# Finding the biaxial strain in the (001) plane that gives WMo (Cmm2) a chosen density

Which biaxial strain in the (001) plane gives WMo (Cmm2) a density of 14.606 g/cm³, within 0.030 g/cm³? This is found by calculation, with WC in SIESTA 5.4.2. The choice is restricted to 0, +1, +2 and +3 %.

The first run, at 0 %, gives 14.820 g/cm³.

So far the result is too high. It is known that stretching a crystal usually lowers its density. The search therefore moves to +2 %, which gives 14.513 g/cm³.

A straight line through the two latest points meets the target at roughly +1.4 %. Next is +1 %, the nearest available, giving 14.665 g/cm³.

No setting meets the tolerance. The target of 14.606 g/cm³ lies between the results for +1 % and +2 %, which are neighbouring settings, but neither is close enough. The nearer is +1 %, at 14.665 g/cm³. A straight line between the two results reaches 14.606 g/cm³ at about +1.4 %.

All runs described above, in the order they were made:

| strain (%) | density (g/cm³) |
|---|---|
| 0 | 14.820 |
| 2 | 14.513 |
| 1 | 14.665 |